Locating a chosen longitudinal speed of sound among crystals that contain nitrogen

This section searches 11 crystals that contain nitrogen for a crystal with a longitudinal speed of sound of 6.8 km/s, to within 0.2 km/s. Each candidate in turn is calculated in UPET with PET-OMAD-S+D3(BJ).

Already available for all candidates is the mean atomic mass, listed in the following table.

\begin{tabular}{lr}
\hline
candidate & mean atomic mass (u) \\
\hline
SiGe5N8 (R-3m) & 35.9 \\
Sc2Al3GaN6 (Cm) & 27.1 \\
TiSiGeN4 (Pm) & 29.2 \\
YAl2InN4 (R3m) & 39.2 \\
Sc3AlN4 (Pm-3m) & 27.2 \\
Sc2AlInN4 (Cm) & 36.0 \\
Y2Al2Ga3N7 (R3m) & 38.5 \\
AlGaIn4N6 (P3m1) & 53.3 \\
Y2Al2In3N7 (R3m) & 48.2 \\
Zn3AlGaN4 (Cc) & 38.8 \\
Sc5GaIn2N8 (Cm) & 39.8 \\
\hline
\end{tabular}

Within crystals that contain nitrogen, earlier results show the longitudinal speed of sound mostly falling as the mean atomic mass rises, so that a higher mean atomic mass points to a lower longitudinal speed of sound. This guides the selection. The search starts with Sc2Al3GaN6. Its longitudinal speed of sound is 9.8 km/s. The result lies above the target. The next candidate therefore has a higher mean atomic mass, namely Sc5GaIn2N8 at 39.8 u, and gives 7.9 km/s. The linear estimate from the last two results is a mean atomic mass of about 47.2 u. Closest to this among those left is Y2Al2In3N7 at 48.2 u, giving 6.9 km/s. The crystal sought is therefore this one, found within the tolerance of the target after three runs.